Finding the thickness of a film with (10-10) faces that gives Nb2N (P-31m) the wanted work function

The question is at which thickness of a film with (10-10) faces the work function of Nb2N (P-31m) reaches 3.880 eV, within 0.002 eV. We answer it with PBEsol calculations in Quantum ESPRESSO. Runs exist for 4.6, 9.1, 13.7 and 18.2 Å. Those are the only settings we can pick from.

We start at 18.2 Å and get 3.885 eV. So the opening run was at the edge of the range, and it gave too high a value. There is no room to go further out, which means every remaining candidate is on one side. We take 13.7 Å next and get 3.879 eV. That meets the target of 3.880 eV within the tolerance. The search took two runs in total.